# Crystals that contain aluminium screened for a given Young's modulus

This page records a search among 13 crystals that contain aluminium for a Young's modulus of 70 GPa, within 9 GPa. Each candidate is calculated in turn with PET-OMat-S in UPET 0.3.1.

Values of mean nearest-neighbour distance, known for each candidate from previous calculations, are summarised in the following table.

```
candidate,mean nearest-neighbour distance (Å)
TiNbAl2Co4 (P4/mmm),2.55
Li2AlGa2Sn (Cm),2.68
Al2CuRu (P4/mmm),2.59
AlGa2In2P5 (Imm2),2.43
Al4TeS3 (Pm-3m),2.71
Al2Cu (P4/mmm),2.51
Al8As5P3 (Pm),2.42
AlGaPN (Pmn2_1),2.04
Al2GaP2N (Imm2),2.18
Al3InAg4Te8 (C2),2.71
ScAl2InN4 (Ama2),1.96
AlAgTe2 (P-3m1),2.90
MnAlMo (I4mm),2.53
```

The candidates were chosen with the help of a trend seen in earlier results for crystals that contain aluminium: where the mean nearest-neighbour distance is larger, the Young's modulus is mostly lower.

AlAgTe2 is calculated first, and its Young's modulus comes out as 19 GPa.

With the result below the target, Al4TeS3 is calculated next, as its mean nearest-neighbour distance of 2.71 Å is smaller. This yields 73 GPa.

The target of 70 GPa is met within the tolerance, so this crystal is the one that was looked for.